The task was to find, by calculation with HSE06@PBE in GPAW 26.7.0, the thickness of a film with (001) faces at which BaO2 (I4/mmm) has an ionisation energy of 5.658 eV within 0.006 eV. The crystal structures were relaxed beforehand with a different method, r2SCAN. I should say that runs are possible at 3.4, 6.9, 10.3 and 13.7 Å and at nothing in between.

I started at 3.4 Å, which gave 5.505 eV. The first run was at one end of the available settings, and its result came out too low. That leaves only the settings on one side, so the next run used 10.3 Å, which gives 5.675 eV. Since the target falls between the results at 3.4 Å and 10.3 Å, I tried 6.9 Å, which lies between them. The result was 5.660 eV. That meets the target within the tolerance, so there was no need to go further. In all, the search used three runs.

For reference, this is the full list of runs, in the same order as they were carried out.

```
thickness (Å),ionisation energy (eV)
3.4,5.505
10.3,5.675
6.9,5.660
```